A screen of crystals that contain magnesium for a chosen mean nearest-neighbour distance

Among 12 crystals that contain magnesium, we look for a mean nearest-neighbour distance of 2.68 Å, give or take 0.04 Å. The candidates are calculated one after another using HISS in the unnamed plane-wave code. We already have the mean atomic mass for all candidates, as listed below.

| candidate | structure | mean atomic mass (u) |
|---|---|---|
| MgGeSb2 | I-42d | 85.1 |
| MgHfN2 | P3m1 | 57.7 |
| MgHg4Te5 | I-4m2 | 146.5 |
| MgZnSi | half-Heusler | 39.3 |
| MgHgTe2 | P-4m2 | 120.0 |
| BaMgSi3 | I-4m2 | 49.2 |
| MgTe | NiAs type | 76.0 |
| Mg2GaAgTe4 | I-42m | 92.1 |
| MgZr3 | I4/mmm | 74.5 |
| MgAg2SiSe4 | I-42m | 73.0 |
| Mg4ZnNi3O8 | P-6m2 | 29.2 |
| MgS | wurtzite | 28.2 |

In earlier results for crystals that contain magnesium, mean atomic mass and mean nearest-neighbour distance mostly rise together: a higher mean atomic mass tends to mean a larger mean nearest-neighbour distance.

First up is MgAg2SiSe4. Its mean nearest-neighbour distance is 2.41 Å. Too low. We move to Mg2GaAgTe4, whose mean atomic mass is higher at 92.1 u, and get 2.69 Å. This crystal is the one we were looking for, and the search stops here.